# Crystals that contain antimony: selection of a crystal with a given minimum direct gap

The aim is to identify which of 10 crystals that contain antimony has a minimum direct gap of 0.70 eV, within 0.10 eV. The minimum direct gap is calculated for one candidate at a time with PBE in SIESTA. The geometries were taken from an earlier relaxation with PBEsol.

The mean atomic mass is known for all candidates, as shown in the table.

| candidate | mean atomic mass (u) |
|---|---|
| Ga3SbAs2 (Imm2) | 80 |
| AlGaSbP (R3m) | 62 |
| LaSb5O12 (R-3m) | 52 |
| LaSc2SbO6 (R32) | 45 |
| KSbO3 (R-3) | 42 |
| NbSbO4 (Pnna) | 46 |
| Al2Ga3InSb6 (Cm) | 92 |
| Al6SbAs5 (P31m) | 55 |
| Al6SbAsP4 (Cm) | 40 |
| K2TaSbO6 (P4/mmm) | 48 |

Earlier results for crystals that contain antimony show that those with a higher mean atomic mass mostly have a smaller minimum direct gap. This is used to guide the choice of candidates.

A first calculation for Ga3SbAs2 gave a minimum direct gap of 0.17 eV.

As the last result is too low, Al6SbAs5, with a lower mean atomic mass (55 u), was calculated next and gave 1.50 eV.

To bring the value down, the search moved to a higher mean atomic mass: AlGaSbP, with 62 u, gave 0.53 eV.

The search was ended without a match. On the basis of the results so far and the rule that guided the search, the wanted crystal is expected to have a mean atomic mass between 55 u and 62 u, but none of the untried candidates falls in that range. The closest result was obtained for AlGaSbP, at 0.53 eV.